The question addressed was at which strain along [100] under uniaxial stress the uniaxial stress of MgAg2HgAs2S6 (P1) attains 0.428 GPa, within 0.080 GPa. It was answered by r2SCAN calculations performed with VASP. Calculations can be performed only at the following settings: -1.5, -0.75, +0.75 and +1.5 %.

Initially, -1.5 % was used, and -0.820 GPa was obtained. So far the result is too low. It is known that more stretching needs more tensile stress. Accordingly, -0.75 % is chosen as the next setting, and -0.408 GPa is obtained. A straight line through the last two runs reaches the target at about +0.77 %. The nearest available setting, +0.75 %, was used next and gave 0.416 GPa. This lies within the tolerance, and the search is ended.